## Searching among crystals of space group I-4m2 for a crystal with a set Debye temperature

Among 11 crystals of space group I-4m2, I look for one whose Debye temperature is 459.41 K within 20.00 K. Each candidate gets its own PBEsol calculation in the unnamed code.

The table gives the mean nearest-neighbour distance of each candidate, taken from earlier calculations.

| candidate | mean nearest-neighbour distance (Å) |
|---|---|
| Mg2Zn3SeS4 | 2.38 |
| Ti2Mo2CN | 2.01 |
| TiSiO4 | 1.80 |
| Ga3In5Sb8 | 2.71 |
| Ti2SiGeO8 | 1.73 |
| GaIn2As2P | 2.51 |
| Ga2InSb3 | 2.69 |
| NbVC | 2.02 |
| LaTaSiGeO8 | 1.79 |
| BaMgAl3 | 2.88 |
| Al2CuAsS2 | 2.31 |

For crystals of space group I-4m2, earlier results link a larger mean nearest-neighbour distance to a lower value of Debye temperature in most cases. I pick candidates with this in mind.

The search begins with TiSiO4. Its Debye temperature is 763.95 K.

The result is above the target. Next is GaIn2As2P, with a larger mean nearest-neighbour distance of 2.51 Å, which gives 280.89 K.

A linear estimate from the last two results gives a mean nearest-neighbour distance of roughly 2.25 Å. The closest remaining candidate is Al2CuAsS2 (2.31 Å), which yields 388.94 K.

Too low, so I move to a smaller mean nearest-neighbour distance and pick NbVC (2.02 Å). The result is 464.62 K.

This crystal meets the target, and I end the search.